Among 11 crystals that contain aluminium, we look for a maximum zone-centre phonon frequency without LO shift of 328 cm⁻¹, to within 4 cm⁻¹, running EAM in LAMMPS for one candidate after another. Each candidate's mean nearest-neighbour distance, known from earlier calculations, is shown in the table.

```
candidate   structure  mean nearest-neighbour distance (Å)
Al4CoNi2Pt     I4/mmm                                2.599
AlAg8          I4/mmm                                2.882
Al6CoPt3         P3m1                                2.546
Al2Ni       CdI2 type                                2.502
AlAg7           Fm-3m                                2.884
Al5Ni          P4/mmm                                2.759
AlW6             Fmmm                                2.732
AlFeCo3Pd3      P-4m2                                2.653
AlNiCu3           R3m                                2.548
AlCu7Ag8         P3m1                                2.708
Ti2Al3           R-3m                                2.887
```

Guiding the choice is a trend from earlier results for crystals that contain aluminium: those with a larger mean nearest-neighbour distance mostly have a lower maximum zone-centre phonon frequency without LO shift. For AlAg8, the first candidate, the maximum zone-centre phonon frequency without LO shift is 215 cm⁻¹. With the value too low, Al2Ni is tried next for its smaller mean nearest-neighbour distance of 2.502 Å. Result: 328 cm⁻¹. That matches the target of 328 cm⁻¹, so this is the crystal the search was looking for. Total: two runs.